The question addressed here is at which strain along [11-20] under uniaxial stress the transverse strain of GaAlP2 (P3m1) comes to -0.36 %, allowing a deviation of 0.03 %. Calculations with PET-OMat-S, run in UPET, are used to answer it. Because runs are possible only at -1.5, -0.75, +0.75 and +1.5 %, any setting outside this list lies beyond what the data set can address.

The first run, at +0.75 %, gives -0.18 %. The result up to here was too high. Given that a crystal that is stretched in one direction usually shrinks across it, the appropriate next setting was +1.5 %, and it gave -0.37 %. With -0.37 % at +1.5 %, the target is met, after two runs in total.